**Which of the crystals that contain tantalum meets a target maximum zone-centre phonon frequency without LO shift**

This search uses PBEsol in GPAW 26.7.0 to calculate the maximum zone-centre phonon frequency without LO shift of 12 crystals that contain tantalum, one at a time, until one comes to 321 cm⁻¹ within 20 cm⁻¹.

The table below gives the known mean atomic mass of each candidate.

```
candidate,structure,mean atomic mass (u)
TaAlCo2,P4/mmm,81.45
TaSi3Ge4,P-43m,69.47
TaW2Mo,P4/mmm,161.15
TaNbGa6,P4/mmm,86.52
TaNi3,Fm-3m,89.26
TaAlOs2,Heusler,147.10
LuTaO4,Cmmm,69.99
K2TaSbO6,Fm-3m,47.69
KTaO3,cubic perovskite,53.61
MgTaNbO6,P4_2nm,43.79
TaAsP,C2/m,95.62
TaInC2,P6_3mc,79.95
```

In earlier results for crystals that contain tantalum, a lower maximum zone-centre phonon frequency without LO shift mostly came with a higher mean atomic mass, so the mean atomic mass serves as a guide.

The search opens with TaSi3Ge4, and the result is 358 cm⁻¹.

Above target. Next is LuTaO4, chosen for its higher mean atomic mass (69.99 u), and it gives 806 cm⁻¹.

The result for LuTaO4 moved away from the target, against the rule of thumb, so mean atomic mass is not all that counts. The search goes on. Since the result is too high, I moved to a crystal with a higher mean atomic mass, namely TaW2Mo (161.15 u), which gives 235 cm⁻¹.

By a straight line through the two latest points, the target corresponds to a mean atomic mass of about 147.42 u. We pick TaAlOs2, at 147.10 u, and get 311 cm⁻¹.

This crystal fits the target, and the search ends here.